Using PBEsol in the unnamed plane-wave code, we look for the strain along [0001] under uniaxial stress that brings the basal-plane Drude plasma energy of Y2C (R-3m) to 2.843 eV, within 0.020 eV. You may choose only among -3, -1.5, 0, +1.5 and +3 %, since no other settings can be run.

The first run, at 0 %, gives 2.913 eV. The value is above the target. With only one run, the direction is not yet known, so we try -1.5 % next, which gives 2.889 eV. A linear estimate from the last two runs puts the target near -4.4 %. The nearest setting we can use is -3 %. It gives 2.807 eV. The search ends without a match. Between -3 % and -1.5 % the result passes 2.843 eV, yet both values stay outside the tolerance. The best available choice is -3 %, which gives 2.807 eV. A linear estimate places the target at about -2.3 %.